This search uses HSE06 in the unnamed code to find out at which strain along [001] under uniaxial stress the minimum direct gap of LuVO4 (I4_1/amd) comes to 4.40 eV, within 0.01 eV. The geometries come from an earlier relaxation with r2SCAN. The available settings are limited to -1.2, 0, +1.2 and +2.4 %.

Run one is at 0 % and comes out at 4.48 eV.

Since the result is above the target and one run cannot show the way, the next run is at −1.2 %. It comes out at 4.52 eV.

A linear estimate from the last two runs points to about +2.4 %. The closest setting we can use is +2.4 %, and it gives 4.40 eV.

This result is within tolerance, and the search is done.

Here are all the runs from above, in the order they were carried out.

| strain (%) | minimum direct gap (eV) |
|---|---|
| 0 | 4.48 |
| −1.2 | 4.52 |
| 2.4 | 4.40 |